**Dependence of the in-plane stress of GaMo2C (P6_3/mmc) on biaxial strain in the (0001) plane, with a search for a set value**

The aim is to find the biaxial strain in the (0001) plane that brings the in-plane stress of GaMo2C (P6_3/mmc) to -2.3 GPa within 0.5 GPa, using PBEsol calculations performed in GPAW 26.7.0. The available runs are restricted to the settings -2.4, -1.2, +1.2 and +2.4 %.

The first run, at -2.4 %, gives -5.5 GPa. The last value was too low. Because more stretching needs more tensile stress, the search continued at +1.2 %, where the value is 2.4 GPa.

Drawing a straight line through the two most recent results gives about -0.9 % for the target. The run at -1.2 %, the nearest available setting, gives -2.5 GPa. This meets the target within the tolerance, and the search is concluded.